# Setting the biaxial strain in the (001) plane so that Si5Ge (I-4m2) has the required band gap

The band gap of Si5Ge (I-4m2) is to be brought to 0.533 eV, within 0.010 eV, by choosing the biaxial strain in the (001) plane. Each run is a PBE calculation in VASP. The runs are restricted to -2.25, -1.5, -0.75 and 0 %, and no other settings are available.

We start at 0 % and obtain 0.571 eV. The first run, at the outermost setting, gave a value that is too high. With that, the search can only move in one direction. Next comes -0.75 %, with a result of 0.509 eV. No setting meets the tolerance. The neighbouring settings -0.75 % and 0 % give results either side of the target of 0.533 eV, but neither lies close enough. The nearer is -0.75 %, with 0.509 eV, and a straight line between the two results reaches 0.533 eV at about -0.46 %.